### Dependence of the volume per atom of InSn (NiAs type) on biaxial strain in the (11-20) plane

This entry determines the biaxial strain in the (11-20) plane at which the volume per atom of InSn (NiAs type) reaches 29.717 Å³, within 0.004 Å³, using MACE-MPA-0 calculations in MACE. The data cover the settings -1, -0.5, 0, +0.5 and +1 % and no others.

The search begins at -0.5 %, with a result of 29.661 Å³.

Given that stretching a crystal usually gives it more volume, and that the present result is too low, the search continues with 0 %. The value there is 29.697 Å³.

Drawing a straight line through the two latest results puts the target near +0.28 %. At +0.5 %, the nearest setting, the result is 29.720 Å³.

With that, the result lies within the tolerance, and the search stops after three runs.

All runs are collected in the following table, in the order carried out.

| strain (%) | volume per atom (Å³) |
|---|---|
| -0.5 | 29.661 |
| 0 | 29.697 |
| 0.5 | 29.720 |